Using WC calculations in SIESTA 5.4.2, one crystal at a time, we look among 12 crystals that contain oxygen for a volume per atom of 12.806 Å³, within 0.100 Å³.

Each candidate is listed below together with its mean atomic mass, which is known beforehand.

```json
[
  {"candidate": "Ba2HfTiO6", "structure": "Amm2", "mean atomic mass (u)": 59.70},
  {"candidate": "La2HgGeO6", "structure": "P4/mmm", "mean atomic mass (u)": 64.70},
  {"candidate": "TiNbPb2O6", "structure": "P4/mmm", "mean atomic mass (u)": 65.12},
  {"candidate": "NaLiBi2O6", "structure": "R3", "mean atomic mass (u)": 54.39},
  {"candidate": "ScAlGa2O6", "structure": "R3", "mean atomic mass (u)": 30.74},
  {"candidate": "TaPO5", "structure": "C2/c", "mean atomic mass (u)": 41.70},
  {"candidate": "NaAgO", "structure": "I4/mmm", "mean atomic mass (u)": 48.95},
  {"candidate": "Zr2TiPb3O9", "structure": "Cmmm", "mean atomic mass (u)": 66.39},
  {"candidate": "TaAlO4", "structure": "Pbcn", "mean atomic mass (u)": 45.32},
  {"candidate": "SrHfO3", "structure": "P4/mbm", "mean atomic mass (u)": 62.82},
  {"candidate": "Ba2LiRuO6", "structure": "Fm-3m", "mean atomic mass (u)": 47.87},
  {"candidate": "Mg3CdO4", "structure": "Pm-3m", "mean atomic mass (u)": 31.17}
]
```

To guide the choice, we use what earlier results for crystals that contain oxygen show, namely that a higher mean atomic mass usually comes with a larger volume per atom.

We start with NaLiBi2O6, for which the calculation gives 13.715 Å³. Since the result is too high, we choose NaAgO, whose mean atomic mass of 48.95 u is lower. The calculation gives 17.141 Å³. This time the rule of thumb fails: NaAgO lies further from the target than before, so the mean atomic mass cannot be all that counts. The search continues. Since the result is too high, we choose ScAlGa2O6, whose mean atomic mass of 30.74 u is lower. The calculation gives 9.953 Å³. The straight line through the two latest results meets the target at a mean atomic mass of about 37.97 u. Among the remaining crystals TaPO5, with 41.70 u, is closest, and its result is 12.685 Å³. A linear estimate from the last two points places the target at a mean atomic mass of roughly 42.19 u. We therefore take TaAlO4 (45.32 u), the nearest of those left, and obtain 10.043 Å³. The step to TaAlO4 went against the rule of thumb and away from the target. The mean atomic mass alone does not settle the matter, so we go on. We are below the target and therefore move to a higher mean atomic mass. For Ba2LiRuO6, at 47.87 u, we find 12.892 Å³. We have therefore found the crystal we were looking for, after six runs in total.